We want a crystal among 12 films with (010) faces that contain selenium whose surface energy is 0.315 J/m² to within 0.020 J/m². Each candidate is calculated separately with PET-MAD-S 1.6+D3(BJ) in UPET.

The table lists the mean nearest-neighbour distance of each candidate, taken from earlier calculations.

| candidate | crystal structure | film | mean nearest-neighbour distance (Å) |
|---|---|---|---|
| Zn4TeSeS2(010) | Cm | 10.1 Å | 2.3448 |
| CdHg4TeSe4(010) | Imm2 | 6.7 Å | 2.6404 |
| AlGaSe3(010) | Cm | 7.6 Å | 2.3666 |
| Zn3TeSeS(010) | Cm | 6.1 Å | 2.3567 |
| ZrHfSe4(010) | P2_1/m | 5.9 Å | 2.6219 |
| Sb2Te2Se(010) | C2/m | 4.2 Å | 2.6575 |
| Zn3SeS2(010) | Imm2 | 11.6 Å | 2.3048 |
| Cd5Se2S3(010) | Cm | 8.4 Å | 2.5053 |
| Cd4SeS3(010) | Cm | 10.6 Å | 2.5067 |
| Cd2HgTe2Se(010) | Imm2 | 4.6 Å | 2.6870 |
| ZnCdSeS(010) | Pmc2_1 | 14.1 Å | 2.4045 |
| Cd4HgTe4Se(010) | Imm2 | 11.4 Å | 2.7358 |

Earlier results for films with (010) faces that contain selenium show that those with a larger mean nearest-neighbour distance mostly have a lower surface energy. This guides the choice.

1. We begin with Cd4SeS3(010). Its surface energy comes out as 0.511 J/m².
2. The result lies above the target. A crystal with a larger mean nearest-neighbour distance comes next, CdHg4TeSe4(010) (2.6404 Å), and gives 0.362 J/m².
3. Drawing a straight line through the last two points gives a mean nearest-neighbour distance of about 2.6826 Å for the target. Cd2HgTe2Se(010), with 2.6870 Å, is the nearest remaining candidate and gives 0.316 J/m².

The result meets the target, so this crystal ends the search.